**Search for a chosen density of states near the Fermi level among crystals that contain zirconium**

Calculations with LDA+SOC in GPAW search 8 crystals that contain zirconium for a density of states near the Fermi level of 0.385 states/eV per atom, within 0.020 states/eV per atom. One candidate is calculated at a time. The calculations used structures relaxed beforehand with PBE. The table lists the candidates with their known mean atomic mass.

| candidate | mean atomic mass (u) |
|---|---|
| Lu2Zr3Al3 (Amm2) | 88 |
| ZrHfMo4 (F-43m) | 109 |
| ZrC (rock salt) | 52 |
| Zr2TaNbN4 (P-6m2) | 64 |
| Zr2CuOs (P4/mmm) | 109 |
| ZrN (rock salt) | 53 |
| ZrRu3C (Pm-3m) | 81 |
| Y2Zr3Al3 (Amm2) | 67 |

The search was guided by earlier results for crystals that contain zirconium. In these, the density of states near the Fermi level is mostly higher where the mean atomic mass is higher. First, ZrC is tried. It gives a density of states near the Fermi level of 0.152 states/eV per atom. This falls short of the target. Y2Zr3Al3 is chosen next, since its mean atomic mass of 67 u is higher. The result is 0.855 states/eV per atom. From the last two results, a linear estimate gives a mean atomic mass of about 57 u. The next candidate is ZrN, with 53 u. It gives 0.338 states/eV per atom. The result is below the target. So the next candidate has a higher mean atomic mass: Zr2TaNbN4, at 64 u. It gives 0.390 states/eV per atom. The crystal meets the condition. The search took four runs.